Our aim is a lattice parameter c of 5.131 Å for NbAlO4 (P-4m2), within 0.006 Å, by choosing the pressure. We find the right setting through PBE calculations done with CP2K 2026.2. Keep in mind that runs are possible at 0, 2, 4, 6 and 8 GPa and at no other settings.

A first run at 0 GPa gives a value of 5.211 Å. The result is too high. Physics helps with the next choice here: pressure usually shortens the lattice parameters. Following this, we move to 4 GPa, which gives 5.148 Å. Fitting a straight line to the last two points, we expect the target at roughly 5.1 GPa. The closest available choice, 6 GPa, yields 5.119 Å. No available setting meets the target of 5.131 Å. It lies between the results for the neighbouring settings 4 GPa and 6 GPa, yet both miss it by more than the tolerance. The best we can offer is 6 GPa, which gives 5.119 Å, and a linear interpolation puts the target at roughly 5.2 GPa.